The aim was to find the pressure that brings the minimum direct gap of H4CSN2 (P2_1/c) to 4.06 eV, within 0.03 eV. I calculated it with vdW-DF3-opt1 in Quantum ESPRESSO. All calculations start from structures that I relaxed earlier with HSE06+D3. Only the settings 0, 2, 4 and 8 GPa are open to calculation here.

At 0 GPa, the first run gives 4.29 eV. The first run was at an extreme setting and gave a value that was too high. Only settings on one side of it remain, so I continued with 4 GPa, which gives 4.04 eV. That result lies close enough to the target of 4.06 eV, and the search stops after two runs.